The pressure at which the mean nearest-neighbour distance of HfSn3O6 (P4/mmm) reaches 2.2205 Å, within 0.0010 Å, was determined from optB88-vdW calculations performed with CP2K. The search is limited to the values 0, 2, 4 and 6 GPa, at which calculations can be performed.

A first run at 0 GPa gave 2.2308 Å.

The value obtained so far was too high. Since pressure usually brings the atoms closer together, the search moved to 2 GPa, which gave 2.2211 Å. The deviation from the target of 2.2205 Å is smaller than the tolerance, and the search was stopped at this point.